**Pressure as a route to a target band gap in CdPbS2 (P3m1)**

The pressure is varied until the band gap of CdPbS2 (P3m1) comes to 1.02 eV, within 0.01 eV. The runs use PBEsol in Quantum ESPRESSO. The search is limited to the settings 0, 1, 2, 3 and 4 GPa, since runs are possible there and nowhere else.

The first setting is 0 GPa, and it gives 1.07 eV. The first run used a setting at one end of the range, and its result was too high. Only settings on one side of it remain. The next run uses 2 GPa and gives 0.94 eV. A straight line through the last two runs reaches the target at about 0.8 GPa. The nearest available setting is 1 GPa, which gives 1.02 eV. This is within the tolerance. The search is complete.